### Adjusting biaxial strain in the (001) plane to reach a chosen mean nearest-neighbour distance in TiWO5 (Pmn2_1)

Task: find the biaxial strain in the (001) plane at which the mean nearest-neighbour distance of TiWO5 (Pmn2_1) reached 1.8539 Å, within 0.0005 Å. Calculations were run with PET-OMat-S in UPET 0.3.1. The runs were limited to -1.6, -0.8, 0, +0.8 and +1.6 %. No other settings were possible.

Started at +0.8 %. Result: 1.8498 Å. Since the value was too low and one run gave no direction, the next run was placed at −0.8 %. Result: 1.8562 Å. A linear estimate placed the target at about −0.23 %. The run was made at 0 % instead, as the nearest possible setting, and gave 1.8538 Å. The search ended here, since the result was inside the tolerance. Total: three runs.